Which of these 12 crystals that contain nitrogen has a shear modulus of 101 GPa, to within 7 GPa? We find out by calculating candidates one after another with PBEsol in VASP. Earlier calculations give the following formation energy for each candidate.

```
candidate         formation energy (eV/atom)
Ti3InN (Pm-3m)                         -1.00
ZrHf2C2N (P3m1)                        -1.38
Ti3CN2 (P-3m1)                         -1.63
Al5GaN6 (P31m)                         -1.37
TiMoN2 (Pmm2)                          -1.29
Na3PN2O6 (Imm2)                        -1.22
Ga4P3N (P-43m)                         -0.31
ZrHf3CN (Amm2)                         -1.05
ScAl2InN4 (I-4)                        -1.15
Y2InN3 (Immm)                          -1.20
SiSn2N4 (spinel)                       -0.18
Sc3InN4 (C2/m)                         -1.50
```

Within crystals that contain nitrogen, the shear modulus is mostly lower when the formation energy is higher, based on earlier results. We lean on that here.

Starting with Ga4P3N, we get a shear modulus of 58 GPa.

We fell short, so the next pick has a lower formation energy. That is Ti3InN, with -1.00 eV/atom, giving 34 GPa.

Ti3InN moved us further from the target, contrary to the rule of thumb. So formation energy alone does not decide it, and we continue. Since the value is too low, we try Al5GaN6, which has a lower formation energy of -1.37 eV/atom. Result: 117 GPa.

The straight line through the two most recent results hits the target at about -1.30 eV/atom in formation energy. Nearest remaining is TiMoN2, at -1.29 eV/atom, giving 248 GPa.

That went the wrong way. TiMoN2 does not follow the rule of thumb, which tells us formation energy is not all that counts. On with the search. Since the value is too high, we try ZrHf3CN, which has a higher formation energy of -1.05 eV/atom. Result: 106 GPa.

That matches the target of 101 GPa, and the search ends with this crystal.